### Finding the thickness of a film with (11-20) faces that gives LiAlO2 (R-3m) a chosen mean nearest-neighbour distance

Using PBEsol in SIESTA, I searched for the thickness of a film with (11-20) faces at which LiAlO2 (R-3m) has a mean nearest-neighbour distance of 1.8945 Å, within 0.0020 Å. The answer has to come from runs at 5.6, 7, 8.4 and 9.8 Å, as I cannot run at any other setting.

I started at 9.8 Å, which gives 1.9051 Å. My first run used a setting at one end of the range, and its value came out too high. That leaves only the settings on one side, so I ran 7 Å next. It gives 1.8869 Å. Since the target falls between the results at 7 Å and 9.8 Å, the next run was at 8.4 Å, between the two. The result is 1.8945 Å. The result meets the target of 1.8945 Å within the tolerance, so the search ends after three runs.